**Which pressure yields the wanted lattice parameter a in AlN (wurtzite)**

At what pressure does the lattice parameter a of AlN (wurtzite) reach 3.099 Å, within 0.001 Å? Calculations with PET-OMAD-S in UPET answer this. Runs are possible only at 0, 1.5, 3, 4.5 and 6 GPa.

Start at 0 GPa. This gives 3.114 Å. The value so far is too high. Since pressure usually shortens the lattice parameters, the next setting is 3 GPa. It gives 3.099 Å. Close enough to the target of 3.099 Å. The search ends after two runs.